# Crystals that contain titanium selected by their band gap

Among 12 crystals that contain titanium, we search for one whose band gap equals 6.78 eV to within 0.08 eV. Each candidate is calculated in turn with PBE0 in VASP 6.6.1. The structures used here had previously been relaxed with PBEsol.

The known mean atomic mass of each candidate is shown below.

| candidate | structure | mean atomic mass (u) |
|---|---|---|
| BaSrTi2O6 | Amm2 | 41.7 |
| CaTiO3 | cubic perovskite | 27.2 |
| TiO2 | Pbcn | 26.6 |
| PbTiO3 | I4/m | 60.6 |
| Sr3Ti2SnO9 | P4/mmm | 41.4 |
| Ti2SnPb3O9 | P4/mmm | 65.3 |
| Zr2HfTiO8 | P-1 | 44.7 |
| CaTiSiO5 | C2/c | 24.5 |
| TiSi2O6 | C2 | 22.2 |
| PbTiO3 | cubic perovskite | 60.6 |
| Ca2TiSnO6 | Fm-3m | 34.3 |
| ZrTiPb2O6 | I4mm | 64.9 |

The choice of candidates is guided by earlier results for crystals that contain titanium, in which a higher mean atomic mass usually came with a smaller band gap. A first calculation on Zr2HfTiO8 yields 4.89 eV. Since the value is too low, we move to a crystal with a lower mean atomic mass, namely TiSi2O6 at 22.2 u. Its result is 6.81 eV. The search thus ends with this crystal, which matches the target of 6.78 eV within the tolerance. In total it took two runs.